At which biaxial strain in the (0001) plane does the strain normal to the plane of ScInN2 (R-3m) reach -1.03 %, within 0.10 %? This was determined with PBE calculations in VASP. Runs are restricted to -2, -1, +1 and +2 %.

A value of -0.52 % is obtained in the first run, at +1 %.

So far the result is too high, and a crystal that is stretched in a plane usually gets thinner across it. The search therefore moves to +2 %, where the value is -1.04 %.

Since this is within the tolerance, no further runs are needed, and the search is complete after two runs.